Among 12 crystals that contain magnesium, the one with a minimum direct gap of 1.165 eV, within 0.100 eV, is sought. The minimum direct gap is calculated for one candidate at a time, with r2SCAN in VASP.

The table below gives the known mean atomic mass of every candidate.

| candidate | structure | mean atomic mass (u) |
|---|---|---|
| Mg3TeSe2 | P6_3mc | 60 |
| BaMg2AsP | P3m1 | 58 |
| Mg5Se2S3 | I-4m2 | 38 |
| MgAlGaO4 | R3m | 26 |
| MgCd6Te6Se | Cm | 110 |
| MgZnCdHg3Te6 | P1 | 131 |
| MgCuAgSiS4 | I-4 | 44 |
| MgZn3Cd2O6 | P31m | 45 |
| Mg2In2CdSiO8 | Cm | 39 |
| Mg2AlInO5 | P6_3/mmc | 30 |
| Mg2ZnCd3Te6 | C222 | 101 |
| Mg2Ge3O8 | C2/m | 30 |

The choice is guided by earlier results for crystals that contain magnesium. In these, a higher mean atomic mass mostly went with a smaller minimum direct gap.

For Mg2ZnCd3Te6, taken first, a minimum direct gap of 1.802 eV is found. This is too high. So a crystal with a higher mean atomic mass is taken next: MgCd6Te6Se, with 110 u. It gives 1.263 eV. This crystal meets the requirement. The search is finished after two runs.